For InAlN2 (Cm), the share of In replaced by B is sought at which its formation energy comes to -0.9947 eV/atom, within 0.0200 eV/atom, by means of PBEsol calculations performed with GPAW 26.7.0. Calculations are available only at 0, 33.3, 66.7 and 100 %, so the answer can be given only in terms of these settings.

The search begins at 0 %, where the calculation yields -0.7091 eV/atom. With the first run at one end of the range producing a value that was too high, only settings lying on one side were left to examine. Of these, 66.7 % came next, and the result was -0.9869 eV/atom. Since this agrees with the target of -0.9947 eV/atom within the tolerance, no further runs are needed.